# Search over biaxial strain in the (001) plane for a given minimum direct gap of Ge2Se3S (C2)

For Ge2Se3S (C2), we look for the biaxial strain in the (001) plane at which the minimum direct gap equals 1.59 eV within a tolerance of 0.01 eV. The answer is found by running PBEsol calculations in VASP 6.6.1 at several settings. Runs can be carried out at -2.4, -1.2, 0, +1.2 and +2.4 % and at no other settings.

The search begins at -1.2 %, where the result is 1.62 eV.

The result is too high, but one run cannot show which way the setting should change, so the next calculation is done at 0 %. It gives 1.64 eV.

According to a linear estimate based on the last two runs, the target is reached at about -3.0 %. The nearest available setting is -2.4 %, where the result is 1.59 eV.

The result falls within the tolerance around the target 1.59 eV, which ended the search after three runs.